Which biaxial strain in its plane brings the band gap of Si3Ge3As2P4 (single layer) to 1.88 eV, within 0.01 eV? Calculations with r2SCAN+D3(BJ), done in GPAW, settle this. These calculations start from structures relaxed with another method, PBEsol. Only the settings 0, +1, +2 and +4 % can be computed.

The search starts at 0 %. The result is 1.90 eV. The first run used a setting at one end of the range. Its value was too high. Only settings on one side remain. The next run uses +1 %. It gives 1.88 eV. This is close enough. The search stops.